The task is to find, among 14 crystals of space group P-3m1 that contain phosphorus, a crystal whose density is 2.4 g/cm³ within 0.2 g/cm³. I run PBE in VASP for one candidate after another.

The mean atomic mass of each candidate is already known and listed below.

| candidate | mean atomic mass (u) |
|---|---|
| Sn2P3 | 66.1 |
| TaBe2P3 | 48.6 |
| As3P2 | 57.3 |
| Al2P3 | 29.4 |
| Si2P3 | 29.8 |
| Al3B2P | 22.3 |
| GaHgP2 | 83.1 |
| Li3P2 | 16.6 |
| Ta3P2 | 121.0 |
| GaIn5P6 | 69.1 |
| Ga2InP3 | 57.9 |
| InP | 72.9 |
| SiP7 | 30.6 |
| KCd2P2 | 65.2 |

Among crystals of space group P-3m1 that contain phosphorus, earlier results show that a higher mean atomic mass mostly comes with a higher density. So I use the mean atomic mass to decide which candidate to try. I begin the search with Al2P3 and obtain 3.0 g/cm³. I need a lower value, so I go to a crystal with a lower mean atomic mass. For Al3B2P, with 22.3 u, I get 2.8 g/cm³. Since the value is too high, I move to Li3P2, whose mean atomic mass is lower at 16.6 u. The result is 1.8 g/cm³. After three runs, I have not found the crystal I am looking for. The results so far and the rule that guided the search put its mean atomic mass between 16.6 u and 22.3 u, but none of the candidates I have not yet tried falls in that range. The closest result was for Al3B2P, at 2.8 g/cm³.